Finding the pressure that gives Zn2Al2O5 (P6_3/mmc) a target lattice parameter a

For Zn2Al2O5 (P6_3/mmc), the pressure is varied until the lattice parameter a reaches 3.044 Å within 0.003 Å. All runs use PBEsol in Quantum ESPRESSO 7.5. Only the settings 0, 4, 8 and 12 GPa are supported for runs.

The first run, at 0 GPa, gives 3.087 Å. It is known that pressure usually shortens the lattice parameters. As the value so far is too high, 4 GPa is the appropriate next setting. It yields 3.065 Å.

Drawing a straight line through the last two results puts the target near 7.8 GPa. The next run uses 8 GPa and gives 3.045 Å. This value is close enough to the target, and the search stops here.